At what pressure does Mg2CdSn5O8 (Pm) reach a band gap of 0.182 eV, to within 0.020 eV? Calculations with HSEsol in VASP can settle this. Before these calculations, the structures had been relaxed with a different method, r2SCAN+D3(BJ). Only the following settings are available for the runs: 0, 2, 4 and 6 GPa.

The run at 4 GPa is the starting point, and it yields 0.328 eV. Too high, but a single run doesn't show the trend. A second run at 2 GPa gives 0.477 eV. A straight line through the last two runs reaches the target at about 6.0 GPa. The nearest available setting is 6 GPa, which gives 0.191 eV. The result is within the tolerance around the target, which ends the search after three runs.